Locating the thickness of a film with (10-10) faces at which InP (wurtzite) attains a prescribed electron affinity

Calculations with RPBE+D3 in VASP are used to determine the thickness of a film with (10-10) faces at which InP (wurtzite) attains an electron affinity of 3.872 eV, to within 0.030 eV. All structures had first been relaxed with LDA, and the present calculations were carried out on these relaxed structures. It should be kept in mind that the available settings are restricted to 3.6, 7.1, 10.7 and 14.2 Å, and no calculation can be performed between or beyond them.

The search opens with a run at 7.1 Å, which gives 3.701 eV. As the result is too low and one run is not enough to tell the direction, we try 14.2 Å next, which gives 3.862 eV. That meets the target. The setting sought is 14.2 Å, with a result of 3.862 eV, found in two runs.